Which of 15 crystals of three elements has a volume per atom of 35.4 Å³, to within 1.0 Å³? To answer this, candidates are calculated one after another with PET-OMat-S, using UPET.

The known values of mean atomic mass for the candidates are collected in the table below.

```
candidate,mean atomic mass (u)
Be2CdTe3 (C222),86
CrCoGe2 (P2_1),64
CoCuSn2 (P-3m1),90
Rb2WBr6 (Fm-3m),93
Mg3H3N (Pm-3m),13
Al2CdSe4 (spinel),69
KBaI3 (P4/mbm),111
TiAl4Ni15 (P4/mmm),52
NaPt3B (P6/mmm),124
Ga3In4N7 (R3m),55
GaAuS2 (P-3m1),83
GaInP2 (R3m),62
CoAgAs4 (P2_1/c),78
Pb6Se5S (C2/m),139
Si2Ge7Sn (Imm2),68
```

The choice among the candidates draws on earlier results for crystals of three elements, in which those with a higher mean atomic mass mostly also have a larger volume per atom.

The first candidate is Ga3In4N7, whose volume per atom comes out as 14.2 Å³. Since the value falls short of the target, the next candidate was chosen with a higher mean atomic mass. This is KBaI3, at 111 u, and the result was 56.4 Å³. Joining the last two results by a straight line gives a mean atomic mass of about 83 u for the target. Among those left, GaAuS2 (83 u) is nearest, and its result was 18.4 Å³. A straight line through the last two results places the target at a mean atomic mass of about 96 u. Of the remaining candidates, Rb2WBr6 comes nearest, at 93 u, and it gave 35.2 Å³. This identifies the crystal sought, and no further candidates need to be examined.